Which biaxial strain in the (001) plane brings the strain normal to the plane of Sb4Te3S3 (C2/m) to -1.647 %, give or take 0.200 %? The answer comes from LDA calculations in SIESTA 5.4.2. No values are stored for settings other than -2, -1, +1 and +2 %.

The search opens with a run at -2 %, which gives 1.756 %. So far the result is too high, and a crystal that is stretched in a plane usually gets thinner across it. This points to +1 % as the next setting. It gives -0.802 %. Drawing a straight line through the last two results puts the target near +2.0 %. The closest setting on offer, +2 %, gives -1.540 %. Since this lies within the tolerance of the target, no further runs are needed.